Density of Cd4Te3Se (Amm2) as a function of share of Te replaced by S

The target is a density of 5.9 g/cm³ ± 0.1 g/cm³ for Cd4Te3Se (Amm2). The required share of Te replaced by S is found from Stillinger-Weber runs in LAMMPS 22 Jul 2025. The accessible settings are restricted to 0, 33.3, 66.7 and 100 %.

We begin at 33.3 % and obtain 5.7 g/cm³. The result lies below the target. To find the direction, we calculate at 100 % and obtain 5.1 g/cm³. A straight line through the last two runs reaches the target at about 11 %. The nearest available setting, 0 %, gives 5.9 g/cm³. With this result within tolerance, the search for 5.9 g/cm³ ends.